For Bi (R-3m), we look for the biaxial strain in the (11-20) plane that gives a strain normal to the plane of −1.1 %, to within 0.1 %. Each run is a PET-OMat-S calculation in UPET. Only the settings -1.6, -0.8, +0.8 and +1.6 % are open to calculation, and no values in between can be tried.

At −0.8 %, the starting point, the result is 0.6 %. So far the value is too high. Physics gives a clear hint here: a crystal that is stretched in a plane usually gets thinner across it. Following that hint, we move to +1.6 % and obtain −1.1 %. This meets the tolerance, and no further runs are needed.